Here 15 crystals of space group Amm2 are screened for a density of 14.705 g/cm³, with a tolerance of 0.300 g/cm³, by calculating one candidate after the other with PBEsol in VASP. The mean atomic mass, known beforehand for all candidates, is given in the table below.

| candidate | mean atomic mass (u) |
|---|---|
| Zr2HfTiNb2N6 | 57 |
| Sr3HfTiSnO9 | 50 |
| TaPb2BiO6 | 90 |
| Al3NiCuRu | 51 |
| Zr3Cu2Pd2Si2 | 74 |
| IrRu5WMo | 122 |
| Be3CdSeS3 | 39 |
| MnFeNi9Pd | 62 |
| TiMoSi3Ge | 50 |
| Na4Mg2SeS3 | 32 |
| TlSn2SbO6 | 66 |
| HfTiV2Si8 | 46 |
| MgV2O6 | 25 |
| Ag5PS4Cl2 | 64 |
| NaLiTa2S6 | 58 |

For crystals of space group Amm2, earlier results show that the density is mostly higher where the mean atomic mass is higher, so the search follows that trend.

1. The search begins with Be3CdSeS3, for which the density is 3.746 g/cm³.
2. The value falls short, so the next choice is IrRu5WMo, whose mean atomic mass of 122 u is higher. Its result is 14.600 g/cm³.

This is the crystal we were looking for, so the search stops here.